Worked exercise: using PBEsol in the unnamed code, determine the biaxial strain in the (0001) plane for which the minimum direct gap of HgTe (P3_221) equals 0.529 eV to within 0.008 eV. It should be borne in mind that the computations are limited to 0, +0.75, +1.5 and +2.25 %.

Starting at 0 %, the result is 0.551 eV. The opening run, at an extreme setting, gave too high a value. That leaves settings on a single side. Next is +1.5 %, with a result of 0.453 eV. The runs at 0 % and +1.5 % bracket the target. A run at +0.75 %, inside that interval, yields 0.510 eV. The search therefore ends without a setting that satisfies the tolerance. Settings 0 % and +0.75 % are neighbours and their results bracket 0.529 eV, yet both miss it by too much. The best we can offer is +0.75 %, with 0.510 eV, and a linear estimate puts the target at about +0.40 %.